Screening of crystals of three elements for a chosen shear modulus

The aim is a shear modulus of 21.27 GPa (within 3.00 GPa) among 12 crystals of three elements. PBE+D3 calculations in CP2K treat one candidate at a time.

Previously calculated values of the mean nearest-neighbour distance for all candidates are collected in the table that follows.

| candidate | structure | mean nearest-neighbour distance (Å) |
|---|---|---|
| GaAlN2 | P4/mmm | 2.0808 |
| GeSn3C2 | Imm2 | 2.2893 |
| Al2SbAs | R3m | 2.5268 |
| In2TeSe | R3m | 2.7704 |
| Cd3HgTe4 | P-43m | 2.8381 |
| SnPbCl6 | R3 | 2.5495 |
| Al4SbAs3 | Amm2 | 2.4996 |
| Al2SbAs | P3m1 | 2.5348 |
| Sb2Te2S | R3m | 2.9347 |
| Ga2SeS | P-6m2 | 2.4188 |
| GaBP2 | R3m | 2.0743 |
| ZnSnBr6 | R3 | 2.6471 |

Guided by earlier results for crystals of three elements, in which a larger mean nearest-neighbour distance mostly accompanies a lower shear modulus, the search picks candidates accordingly.

The calculation for GaBP2 comes first and returns 81.27 GPa. Next is Ga2SeS, whose mean nearest-neighbour distance of 2.4188 Å is larger. Its result is 23.14 GPa. This identifies the crystal sought, which concludes the search.